The question taken up next concerns WTeSe (single layer): which biaxial strain in its plane gives it a minimum direct gap of 1.022 eV, to within 0.010 eV? It is settled by calculations with PBEsol in ABINIT. Calculations are available at -2.4, -1.2, 0, +1.2 and +2.4 % and at no other settings.

The search opens with a run at 0 %, which gives 1.239 eV.

The value exceeds the target, but one run alone does not reveal which way the setting should change. A second run at +2.4 % gives 1.026 eV.

This lies within the tolerance of the target, and the search ends after two runs.